Matching a wanted band gap with one of the crystals of space group C2/m

Suppose we need a band gap of 3.84 eV, within 0.10 eV, and have 16 crystals of space group C2/m to choose from. Using RPBE in SIESTA 5.4.2, we calculate the band gap of one candidate after another. The crystal structures were relaxed beforehand with another method, PBEsol.

We already have the mean atomic mass for all of them, as listed below.

```
candidate   mean atomic mass (u)
Si3Ge2                     45.90
Co3PtSi8                   49.71
Sc3AlGa2N6                 32.11
YSc5N6                     33.14
Sr2NbRuO6                  46.52
Ta6Mo                     168.81
Sc3Al2GaN6                 28.55
Cu2PtRh                   106.27
MgCuS2                     37.99
KCrO2                      30.77
Mg5ZnO6                    23.57
W2Si3Ge                    87.43
LiNbO3                     29.57
CrAgO2                     47.97
Sc2InN3                    41.13
Ba2LaTaO6                  69.05
```

In earlier results for crystals of space group C2/m, the band gap mostly falls as the mean atomic mass rises, so a higher mean atomic mass points to a smaller band gap. This guides our choice.

First comes CrAgO2: 0.96 eV. Too low. We pick a crystal with a lower mean atomic mass, Mg5ZnO6 (23.57 u), and get 3.80 eV. This is the crystal we were looking for.